The aim is to find the thickness of a film with (11-20) faces at which the mean nearest-neighbour distance of Si3C (R3m) reaches 1.9824 Å, within 0.0010 Å. Calculations with PBEsol in VASP 6.6.1 are used to answer this. At settings other than 4.9, 6.6, 8.2 and 9.9 Å, no runs could be done.

At 8.2 Å, the first calculation gives 1.9961 Å. The value is too high. Since a single run does not show the direction, a second run follows at 6.6 Å, giving 1.9830 Å. This is within the tolerance, so the search ended after two runs.